Matching a desired minimum direct gap within crystals that contain germanium

This search goes through 16 crystals that contain germanium to find a minimum direct gap of 1.186 eV within 0.200 eV. The calculations use r2SCAN in VASP, one candidate at a time.

The table below gives the volume per atom of each candidate. All values come from earlier calculations.

```
candidate    structure  volume per atom (Å³)
Ge2PbTe3         P-3m1                  29.3
Ge6Te2SeS3        C2/m                  22.9
ZrGe5Pb4           I-4                  31.4
HfGeSn2O8         Pmmm                  11.6
ZrSi5Ge2C4          R3                  14.0
In4GeO8           C2/m                  13.3
Ge5Te4S             Cm                  26.6
Ge2SiN4          I-42d                  10.7
Mg2SiGeN4           Pc                  11.1
Ge4SnTe2Se3       I4mm                  25.9
Si5Ge               Cm                  22.0
Si5Ge             P2/m                  20.5
Si7Ge            P-43m                  20.4
Ge2Sb2Te4S          Cm                  31.0
Si3Ge3SnC           Cm                  19.4
SiGeO4            P2/c                   8.4
```

Earlier results are available for crystals that contain germanium. They show that the minimum direct gap mostly falls as the volume per atom rises, so a larger volume per atom points to a smaller minimum direct gap. This guides the selection.

The first calculation, for Si7Ge, gives 0.588 eV. The value lies below the target. The next choice is Si3Ge3SnC, with a smaller volume per atom of 19.4 Å³. It gives 0.420 eV. Against expectation, the result for Si3Ge3SnC is further from the target. The volume per atom gives only a rough guide. Since the value is too low, ZrSi5Ge2C4 is taken next for its smaller volume per atom of 14.0 Å³. The result is 1.054 eV. This value is within the tolerance. The search ends with this crystal, after three runs.